This entry searches 12 crystals of two elements for one whose elastic constant C11 is 168.51 GPa to within 2.00 GPa. Candidates are calculated one after another with Tersoff, using LAMMPS 22 Jul 2025. The table below lists the volume per atom for each candidate, taken from earlier calculations.

```
candidate    structure  volume per atom (Å³)
SiGe             P-3m1                 21.28
Si9C               R3m                 18.01
SiGe                R3                 21.27
SiGe              R-3m                 21.28
SiGe             P-6m2                 21.28
Si3Ge7             R3m                 21.80
Si13Ge             R3m                 20.21
Si7Ge5            P3m1                 21.06
SiGe       zinc blende                 21.27
GaAs       zinc blende                 22.58
Si9Ge5             R3m                 20.91
GaAs          wurtzite                 22.58
```

The choice is guided by earlier results for crystals of two elements, in which the elastic constant C11 mostly falls as the volume per atom rises.

1. The search opens with Si13Ge, for which the result is 176.91 GPa.
2. As the result is too high, the search moves to a larger volume per atom and takes Si9Ge5 (20.91 Å³), which comes out at 171.98 GPa.
3. To bring the result down, a crystal with a larger volume per atom is needed, and Si7Ge5, with a volume per atom of 21.06 Å³, gives 167.00 GPa.

This result lies within the tolerance, and the crystal is the one sought.